## Crystals that contain phosphorus: screening for a target formation energy

We search 10 crystals that contain phosphorus for one with a formation energy of -0.5601 eV/atom, within 0.0200 eV/atom, and calculate the formation energy with SevenNet-0 in SevenNet for one candidate at a time.

Earlier calculations give the volume per atom for each candidate, as the table lists.

```
candidate	structure	volume per atom (Å³)
Al3GaAsP3	Cm	21.523
Rb2MoAsP	Immm	27.041
Al4GaP5	I-4	20.869
Al2AsP	P3m1	22.153
Y4P3S	Pm-3m	22.470
AlGaIn2P4	Cm	23.582
Al3AsP2	Imm2	21.672
TaWMo2P4	Cm	14.891
Zn2CdSb2P4	P-42m	24.340
Al3InP4	P-43m	22.117
```

Earlier results for crystals that contain phosphorus show that those with a larger volume per atom mostly have a higher formation energy, and this guides the choice. The first candidate is Rb2MoAsP, and its formation energy comes out at -0.0480 eV/atom. The result is too high, so we move to a crystal with a smaller volume per atom: AlGaIn2P4, with 23.582 Å³. It gives -0.3496 eV/atom. The linear estimate through the last two points is a volume per atom of 21.168 Å³. The nearest candidate still open is Al4GaP5, with 20.869 Å³. The result is -0.6092 eV/atom. A linear estimate from the last two results suggests a volume per atom of roughly 21.382 Å³. The closest remaining candidate is Al3GaAsP3, with 21.523 Å³, whose calculation yielded -0.5567 eV/atom. This crystal is the one the search looks for, so it ends here.